# Finding the biaxial strain in the (100) plane for a target density in MgZn2O3 (I-4m2)

The task is to find the biaxial strain in the (100) plane that gives MgZn2O3 (I-4m2) a density of 4.69 g/cm³. The result may differ from the target by 0.01 g/cm³. Each run uses PBEsol in VASP 6.6.1. The only settings that can be computed are -1, 0, +1 and +2 %.

The first setting tried is 0 %. The calculation gives 4.74 g/cm³. At this point the value is too high. The relevant fact is that stretching a crystal usually lowers its density. This points to +2 % as the next setting. The run gives 4.64 g/cm³. By a linear estimate, the target lies at about +1.0 %. We take the nearest available setting, +1 %. The result is 4.69 g/cm³. The result falls inside the tolerance. The search is complete.